Search among crystals of three elements for a target mean nearest-neighbour distance

Among 11 crystals of three elements, the search looks for a mean nearest-neighbour distance of 2.699 Å, allowing 0.030 Å. Each candidate is calculated separately with PET-MAD-S 1.6 in UPET 0.3.1. For each candidate, the mean atomic mass is known in advance. The table lists it.

```
candidate                  mean atomic mass (u)
Mn3Pt2Mo3 (P-6m2)                        105.35
Ga5As2P3 (I-4m2)                          59.14
ZnCdTe2 (Pmm2)                           108.25
YWN3 (C2/c)                               62.95
Si3Pb3Sb8 (Pm)                           120.00
SrNi2As2 (I4/mmm)                         70.97
Al2InN3 (I4/mmm)                          35.13
W2MoO9 (P-3m1)                            50.64
NbAl2Ni9 (P4/mmm)                         56.26
Ba2In2O5 (Ima2)                           64.92
RbMgF3 (cubic perovskite)                 33.35
```

Among crystals of three elements, a higher mean atomic mass has mostly gone with a larger mean nearest-neighbour distance in earlier results. The search uses this as a guide.

The first candidate is SrNi2As2. Its mean nearest-neighbour distance comes out as 2.528 Å.

The result falls short of the target. Next comes Mn3Pt2Mo3, whose mean atomic mass is higher at 105.35 u. Result: 2.578 Å.

Below target, so the next candidate is Si3Pb3Sb8, with a higher mean atomic mass of 120.00 u. It gives 2.715 Å.

The crystal meets the criterion, so no further candidate is needed. Total: three runs.